PET-MAD-S 1.6 calculations in UPET, one candidate at a time, seek a density of 5.354 g/cm³ (within 0.100 g/cm³) among 11 crystals that contain selenium. The table gives the mean atomic mass, already known, for every candidate.

```
candidate      structure  mean atomic mass (u)
AgSnSe2             R-3m                 96.13
Na2Bi2Se3S          Imm2                 91.61
Mg3CdSe4           P-43m                 62.65
K2HgSiSe4            I-4                 77.84
Mg6TeSe3S2            Pm                 47.87
Zn3Cd4HgSe8           Cm                 92.38
CdPb3Te2Se2          R3m                143.39
InAgSe2           P4/nmm                 95.16
Cd5HgTe4Se2         P3m1                119.25
AlCuSeS       I2_12_12_1                 50.39
Ge2Pb2TeSe2S      P4/mmm                109.66
```

The choice is guided by earlier results for crystals that contain selenium: where the mean atomic mass is higher, the density is mostly higher as well.

Starting with Mg3CdSe4 gives 3.864 g/cm³. To bring the value up, Na2Bi2Se3S with a higher mean atomic mass (91.61 u) is calculated next: 5.923 g/cm³. By a straight line through the last two results, the target lies at a mean atomic mass of about 83.61 u. K2HgSiSe4 (77.84 u) is nearest and yields 4.295 g/cm³. Mean atomic mass of the wanted crystal, as inferred from the results and the search rule: between 77.84 u and 91.61 u. No untried candidate lies in this range, so the search stops here. The closest value, 5.923 g/cm³, belongs to Na2Bi2Se3S.